This record follows a search for the pressure that brings the density of Ta3W2C5 (I4/mmm) to 14.818 g/cm³, within 0.010 g/cm³. All runs used PBE in VASP 6.6.1. Results can be looked up for the settings 0, 2, 4 and 6 GPa, but not for any intermediate setting.

A first calculation at 0 GPa yields 14.731 g/cm³.
The value so far is too low. Since pressure raises the density, the next run moves to 4 GPa, which gives 14.902 g/cm³.
From a linear estimate based on the last two runs, the target should lie at about 2.0 GPa. Running at 2 GPa, the closest available setting, gives 14.817 g/cm³.
This is within the tolerance, so the search stops here.

The following table gathers the runs discussed above and keeps the order in which they were made.

| pressure (GPa) | density (g/cm³) |
|---|---|
| 0 | 14.731 |
| 4 | 14.902 |
| 2 | 14.817 |